### Searching crystals of space group I-42d that contain arsenic for a target volume per atom

This search goes through 8 crystals of space group I-42d that contain arsenic looking for a volume per atom of 27.9 Å³, within 0.1 Å³. We run PET-MAD-S 1.6+D3(BJ) in UPET on one candidate at a time.

The table gives the known mean atomic mass of each candidate.

| candidate | mean atomic mass (u) |
|---|---|
| CdGeAs2 | 84 |
| CdSnAs2 | 95 |
| SrSiAs2 | 66 |
| In2AsP | 84 |
| CaSiAs2 | 55 |
| CdSiAs2 | 73 |
| ZnSiAs2 | 61 |
| MgSiAs2 | 51 |

In earlier results for crystals of space group I-42d that contain arsenic, those with a higher mean atomic mass have tended to show a larger volume per atom, and we use that to choose the next candidate.

The first candidate is SrSiAs2, and it gives 24.9 Å³. That is too low, so we moved to a crystal with a higher mean atomic mass: CdGeAs2, at 84 u. It gives 24.9 Å³. The result is below the target, so the next pick has a higher mean atomic mass. That is CdSnAs2, with 95 u, and it gives 27.9 Å³. This crystal meets the target of 27.9 Å³, which completes the search.